This search runs through 9 crystals of space group Cm, one GLLB-SC calculation in GPAW 26.7.0 at a time, until an effective hole mass of 1.2 mₑ, within 0.1 mₑ, turns up. We take the structures as relaxed with rev-vdW-DF2 and do not relax them again.

The following table collects the band gap of each candidate, as known from earlier calculations.

```
candidate    band gap (eV)
MgGeSn2O4            3.056
Ge4TeSeS2            1.307
WTeS                 1.436
Al2B3PN4             0.765
CdGeSn2O4            1.895
Ge2BiSb3S8           0.379
Ge2BiSb3Se8          0.490
Sn2BiSb3Te8          0.395
Ge2BiSb3Te8          0.392
```

Earlier results for crystals of space group Cm show that those with a larger band gap mostly have a larger effective hole mass as well. This trend guides the choice of candidates.

The search starts with Ge2BiSb3Se8. Its effective hole mass is 0.3 mₑ. Since the value lies below the target, we choose CdGeSn2O4 for its larger band gap, 1.895 eV. Its result is 1.6 mₑ. The last two results, joined by a straight line, suggest a band gap of about 1.463 eV. Among those left, WTeS (1.436 eV) fits best. Its result is 1.1 mₑ. This is the crystal the search is after, found after three runs.